Bulk modulus among crystals of space group Cm that contain nitrogen

We seek, among 14 crystals of space group Cm that contain nitrogen, a crystal whose bulk modulus is 249.38 GPa to within 5.00 GPa. Each candidate is calculated in turn using PET-MAD-S 1.6 in UPET.

Earlier calculations give the following values of volume per atom for the candidates.

```
candidate,volume per atom (Å³)
YAlIn2N4,14.721
Y2GaIn3N6,15.685
Sc5InN6,13.544
Al3GaIn2N6,12.139
Ti2VMoN4,9.449
ScAl4InN6,11.726
Ta5NbN3,13.371
TiWCN,10.127
AlGa3PN3,13.136
Al2GaSbN2,14.670
ScAl3Ga2N6,11.357
Zr2HfNb2N5,11.612
Y2ScInN4,13.384
Al2GaIn3As3N3,18.853
```

For crystals of space group Cm that contain nitrogen, earlier results indicate that the bulk modulus is mostly lower where the volume per atom is larger. The choice of candidates follows this trend.

1. The first candidate is Al3GaIn2N6. Its bulk modulus comes out as 180.50 GPa.
2. The result is below target, so a smaller volume per atom is called for. Ti2VMoN4 has 9.449 Å³ and comes out at 284.53 GPa.
3. A linear estimate based on the last two runs points to a volume per atom of about 10.358 Å³. TiWCN, at 10.127 Å³, is the nearest remaining choice and gives 258.39 GPa.
4. From the last two results, a linear estimate gives a volume per atom of roughly 10.361 Å³. Among the candidates left, ScAl3Ga2N6 is nearest with 11.357 Å³. The result is 187.00 GPa.

The search stops here after four runs. The rule and the data collected up to this point place the volume per atom of the wanted crystal between 10.127 Å³ and 11.357 Å³, and none of the remaining candidates falls in that range. Of all results, TiWCN's value of 258.39 GPa came closest.